## Looking through crystals of space group P6_3/mcm for the right Young's modulus

The search ran over 14 crystals of space group P6_3/mcm, looking for a Young's modulus of 366.7 GPa within 9.0 GPa. Candidates were calculated one after another with PET-OMat-S in UPET.

Earlier calculations had already given us the mean nearest-neighbour distance of all the candidates. They are listed here.

```
candidate  mean nearest-neighbour distance (Å)
Ta5P6                                    2.511
Nb5C6                                    2.221
Ti2Nb3Ge3                                2.640
Nb5P6                                    2.520
Ta5C6                                    2.205
Hf3Ga3Mo2                                2.710
Lu5Sn3                                   3.052
Mn5Ga3                                   2.504
Zr3W2Si3                                 2.682
Zr3Ti2Ge3                                2.735
La5Sn3                                   3.313
Zr5AuSn3                                 2.924
W5Ge3                                    2.586
Th5Sn3                                   3.217
```

Earlier work on crystals of space group P6_3/mcm had shown that a larger mean nearest-neighbour distance mostly meant a lower Young's modulus, so we chose accordingly. The first candidate was Th5Sn3, and its Young's modulus came out as 82.3 GPa. To bring the value up, the next pick had a smaller mean nearest-neighbour distance. It was Ta5C6, whose mean nearest-neighbour distance was 2.205 Å, and the result was 363.3 GPa. That matched 366.7 GPa, which made this the crystal we had been after.